# ScRu (CsCl type): setting the Fermi velocity with the biaxial strain in the (001) plane

Using PBEsol in Quantum ESPRESSO, we look for the biaxial strain in the (001) plane that brings the Fermi velocity of ScRu (CsCl type) to 5.03 ×10⁵ m/s, with a tolerance of 0.01 ×10⁵ m/s. The available settings are limited to -1.5, -0.75, 0, +0.75 and +1.5 %.

At 0 %, the first calculation yields 5.16 ×10⁵ m/s. Since the value is too high and one run shows no direction, we add a run at +0.75 %. It comes out at 5.08 ×10⁵ m/s. A linear estimate from the last two runs points to about +1.22 %. The nearest setting we can use is +1.5 %, and it gives 5.03 ×10⁵ m/s. The result falls within the tolerance, so the search is finished after three runs.

Here is a summary of all the runs above, kept in the order in which they were carried out.

| strain (%) | mean Fermi velocity (×10⁵ m/s) |
|---|---|
| 0 | 5.16 |
| 0.75 | 5.08 |
| 1.5 | 5.03 |